## Finding the thickness of a film with (11-20) faces that gives ZnCd2HgO4 (P3m1) a chosen electron affinity

At which thickness of a film with (11-20) faces does the electron affinity of ZnCd2HgO4 (P3m1) reach 4.693 eV, within 0.050 eV? Calculations with PBEsol in the unnamed plane-wave code answer this. The available settings are 3.5, 5.2, 6.9 and 8.7 Å, and no others can be run.

Starting at 6.9 Å, the calculation gives 5.009 eV. The value is too high. With only one run the direction is unknown, so the next run is at 8.7 Å. It gives 5.117 eV. The value moved in the wrong direction. A run on the opposite side, at 3.5 Å, gives 4.183 eV. Between 3.5 Å and 6.9 Å the value passes the target. A run at 5.2 Å in that range gives 4.691 eV. That lies within the tolerance around the target of 4.693 eV. The search stops here.